Finding the share of S replaced by Se that gives ZnCd4S5 (Cm) a set bulk modulus

Goal: a bulk modulus of 60.7 GPa ± 0.5 GPa for ZnCd4S5 (Cm), by varying the share of S replaced by Se. Calculations: PET-OMAD-S, UPET 0.3.1. The available settings are 0, 20, 60, 80 and 100 %, and no others.

At 100 %: 53.3 GPa. Since the first run, at an end setting, already gave a value that is too low, only one side is left. Next: 80 %, giving 54.5 GPa. The trend is right but too small, so 60 % follows and gives 56.3 GPa. A linear estimate puts the target at about 11 %, so 20 % is next and gives 60.4 GPa. The target of 60.7 GPa is met within the tolerance, and the search stops here.